# Selecting among crystals that contain nitrogen by minimum direct gap

Which of 11 crystals that contain nitrogen has a minimum direct gap of 0.970 eV, within 0.070 eV? The minimum direct gap is calculated with LAK in VASP, one candidate at a time. Before these calculations, all structures were relaxed with a different method, PBEsol. The mean atomic mass of each candidate is already known and is listed below.

| candidate | structure | mean atomic mass (u) |
|---|---|---|
| YSc2AlN4 | I4/mmm | 32.7 |
| ScBN2 | P3m1 | 20.9 |
| Si5GeN8 | I-4 | 23.2 |
| Y2Sc2Al3N7 | Cm | 31.9 |
| Y2ScInN4 | C2/m | 49.2 |
| Sr6CSN2 | P4/mmm | 59.8 |
| Y3ScIn4B4N12 | P3m1 | 40.9 |
| YSc2N3 | P-3m1 | 36.8 |
| NbN | I4_1md | 53.5 |
| Sc2AlN3 | P-3m1 | 26.5 |
| ScInN2 | Cmmm | 46.9 |

For crystals that contain nitrogen, earlier results link mean atomic mass and minimum direct gap: where the mean atomic mass is higher, the minimum direct gap is mostly smaller. This trend guides the choice. We start with Si5GeN8 and obtain 4.859 eV. Above the target: the next choice is NbN, with a higher mean atomic mass of 53.5 u, giving 0.949 eV. Its value matches the target of 0.970 eV within the tolerance, so this is the crystal we were looking for.